The lattice parameter c of PtSe2 (CdI2 type) as a function of pressure, and where it meets the target

The aim here is a lattice parameter c of 4.7605 Å for PtSe2 (CdI2 type), accurate to 0.0050 Å, and the setting to vary is the pressure. All runs use PBE+D3(BJ) in VASP 6.6.1. It is worth stating the constraint explicitly: the only settings available for runs are 0, 0.5, 1 and 2 GPa.

The first run, at 0 GPa, gives 4.8182 Å. The value so far is too high. Since pressure usually shortens the lattice parameters, the next setting should lie on the side this indicates, and so we take 0.5 GPa, which gives 4.7865 Å. If we draw a straight line through the last two points, it meets the target near 0.91 GPa. We take 1 GPa, the closest setting we have, and obtain 4.7582 Å. With this the target of 4.7605 Å is reached within the tolerance, and the search ends after three runs.